For Al5AgWMo (P4/mmm), the aim is a volume per atom of 16.238 Å³, within 0.040 Å³, and the quantity to be varied is the biaxial strain in the (100) plane. The calculations were carried out at the optB88-vdW level in CP2K. Calculations are, however, available only at 0, +1.2, +2.4 and +3.6 %, so the answer must be drawn from these settings alone.

At 0 %, the calculation yields 15.736 Å³. +2.4 % is the setting taken next. The reasoning is straightforward: the value is at present too low, and stretching a crystal usually gives it more volume. At +2.4 % the calculation gives 16.127 Å³.

Taking the last two results to lie on a straight line gives an estimate of about +3.1 %, and the run is made at the nearest available setting, +3.6 %. It gives 16.317 Å³. The available settings do not permit the target to be met. The results for +2.4 % and +3.6 %, which are neighbours, lie on either side of 16.238 Å³, yet each misses it by more than the tolerance. +3.6 % gives the closest value, 16.317 Å³. A straight line between the two results crosses the target at around +3.1 %.